## Adjustment of share of Si replaced by Ge to obtain a prescribed volume per atom for PtSi (Pnma)

The target is a volume per atom of 16.120 Å³ for PtSi (Pnma), with an accepted deviation of 0.080 Å³. The required share of Si replaced by Ge is found from a series of MACE-MPA-0 calculations in MACE. Runs are possible at the following settings only: 0, 25, 50, 75 and 100 %.

The initial setting is 100 %, for which the calculation gives 16.775 Å³. Because the first run was placed at the end of the available range and its value was too high, the search is restricted to the settings on one side. The next run uses 75 %, and 16.358 Å³ is obtained. The last two runs are joined by a straight line, which meets the target at roughly 61 %. A run at 50 %, the nearest available setting, yields 15.964 Å³. The search is closed without a setting that meets the tolerance. For 50 % and 75 %, neighbouring settings, the results enclose the target of 16.120 Å³, but both miss it by more than allowed. 50 % gives the closer result, 15.964 Å³. From a linear fit through the two results, about 60 % is estimated for the target.